Selection by mean nearest-neighbour distance within crystals that contain zirconium

This section reports on a search among 11 crystals that contain zirconium for one with a mean nearest-neighbour distance of 2.69 Å, with a tolerance of 0.03 Å. Each candidate is calculated in turn with r2SCAN in the unnamed code. For all candidates the mean atomic mass is available in advance. The values are as follows.

| candidate | structure | mean atomic mass (u) |
|---|---|---|
| Ba4Zr3SnO12 | P4/mmm | 56.68 |
| ZrTi3O8 | Cm | 30.23 |
| KLaZr2Se6 | P4/mmm | 83.43 |
| ZrTi3C4 | Cmmm | 35.36 |
| MgZr2BrN3 | P4/mmm | 46.95 |
| ZrRu6Si3Ge3 | P-6m2 | 76.91 |
| ZrTi6MoS16 | Immm | 41.14 |
| Zr3Al3Cu2Rh | P-62m | 64.96 |
| ZrTiGe | Cmcm | 70.57 |
| ZrHfNb2N4 | Pmm2 | 63.94 |
| ScZrTaO6 | P4_2nm | 45.90 |

The choice among the candidates draws on earlier results for crystals that contain zirconium, in which those with a higher mean atomic mass mostly also have a larger mean nearest-neighbour distance.

The first candidate is ZrTi3C4, whose mean nearest-neighbour distance comes out as 2.19 Å. As the value is too low, the search moved to a higher mean atomic mass, taking Zr3Al3Cu2Rh (64.96 u). The outcome was 2.60 Å. Joining the last two results by a straight line gives a mean atomic mass of about 71.46 u for the target. Among those left, ZrTiGe (70.57 u) is nearest, and its result was 2.67 Å. As this agrees with the target of 2.69 Å, the crystal in question is the one sought, found after three runs.